For GaInSbAs (P3m1), the question was at which biaxial strain in the (0001) plane its density would equal 5.17 g/cm³, within 0.01 g/cm³. It was answered with PBE calculations run in VASP. Only -0.75, 0, +0.75 and +1.5 % were available as settings for the runs.

The starting point was 0 %, where the value came out as 5.29 g/cm³. The value so far was too high. Since stretching a crystal usually lowers its density, the next run used +0.75 %, which gave 5.23 g/cm³.

From the last two runs, a linear estimate placed the target near +1.50 %. The closest setting that could be used was +1.5 %, where the value was 5.18 g/cm³. That value was close enough to 5.17 g/cm³, and the search stopped there, having taken three runs.